This entry seeks, among 13 crystals that contain selenium, one with an effective hole mass of 0.266 mₑ, within 0.040 mₑ. The effective hole mass is calculated for one candidate at a time with PBEsol in VASP. Earlier calculations give the minimum direct gap of each candidate, as listed below.

```
candidate           minimum direct gap (eV)
RbInSe2 (R-3m)                          1.3
Ga2Cu2SeS3 (C2)                         0.7
Mg3Te2Se (P-6m2)                        1.0
Zn5Se2S3 (I-4m2)                        1.6
Mg6ZnSe7 (R-3m)                         1.4
Cd2Pb3SeS4 (R3m)                        0.5
LaSc3Se6 (Imm2)                         0.6
SnSeO4 (Pnma)                           2.7
Mg4CdSe4S (Imm2)                        2.0
CsKCdSe2 (P-4m2)                        1.2
Cd3SnTeSe3 (P3m1)                       0.6
ZnCd3Se4 (Pm)                           0.6
MgCd5Te4Se2 (P3m1)                      0.4
```

The choice is guided by earlier results for crystals that contain selenium: those with a larger minimum direct gap mostly have a larger effective hole mass.

SnSeO4 comes first. Its effective hole mass is 1.270 mₑ. Since the result exceeds the target, Ga2Cu2SeS3 follows, its minimum direct gap being smaller at 0.7 eV. The result is 0.285 mₑ. Here the crystal that was looked for is found, and no further candidates are needed.